I looked for a shear modulus of 26.90 GPa, within 3.00 GPa, among 12 crystals of space group Imm2. Each candidate was calculated in turn, using MACE-MPA-0 in MACE.

These are the volumes per atom from earlier calculations, one per candidate.

| candidate | volume per atom (Å³) |
|---|---|
| Ga8As2PN5 | 15.47 |
| Mg7Se6S | 26.57 |
| AlGaInAs3 | 25.47 |
| BaSrAs | 36.25 |
| Ta4Al7Co | 15.60 |
| GaIn4AsP4 | 26.05 |
| CoCu3Ag | 13.08 |
| Pd3Rh5Mo | 14.68 |
| EuAlPtGe2 | 20.31 |
| TiTaN2 | 10.34 |
| HfTi2NbO8 | 11.72 |
| FeCoNi | 11.27 |

For crystals of space group Imm2, earlier results show a clear trend. A larger volume per atom usually means a lower shear modulus. So I picked candidates with that in mind.

1. The first candidate was BaSrAs. Its shear modulus came out at 11.41 GPa.
2. The value was too low, so the next candidate needed a smaller volume per atom. GaIn4AsP4 has 26.05 Å³. Its result was 28.31 GPa.

That matches 26.90 GPa within the tolerance. This is the one. It took two runs.